### Finding a crystal with a given band gap among crystals of two elements

Which of 14 crystals of two elements has a band gap of 1.60 eV, within 0.20 eV? We calculate the band gap with G0W0@PBE in ABINIT 10.8.3, one candidate at a time. The atomic positions and cell shapes were relaxed with r2SCAN+D3(BJ) first. The following table gives the known mean atomic mass for each candidate.

| candidate | mean atomic mass (u) |
|---|---|
| SnSe2 (P6_3mc) | 92.2 |
| SnF4 (I4/mmm) | 38.9 |
| HgTe (P3_221) | 164.1 |
| HgS (P3_221) | 116.3 |
| SnS2 (P6_3mc) | 60.9 |
| HgBr2 (Cmc2_1) | 120.1 |
| HgSe (P3_221) | 139.8 |
| ZrSe2 (CdI2 type) | 83.1 |
| HBr (Cmc2_1) | 40.5 |
| BeCl2 (CdI2 type) | 26.6 |
| InSe (C2/m) | 96.9 |
| HgBr2 (P4_2/nmc) | 120.1 |
| SiH (P-3m1) | 14.5 |
| H2S (P4_2nm) | 11.4 |

Earlier results for crystals of two elements show that those with a higher mean atomic mass mostly have a smaller band gap. We use this to guide the choice.

1. The first candidate is HgBr2 (P4_2/nmc), and its band gap comes out as 2.38 eV.
2. The value is too high, so we choose HgSe, which has a higher mean atomic mass of 139.8 u. The calculation gives 1.40 eV.

We are within the tolerance now, so the search stops here with this crystal after two runs.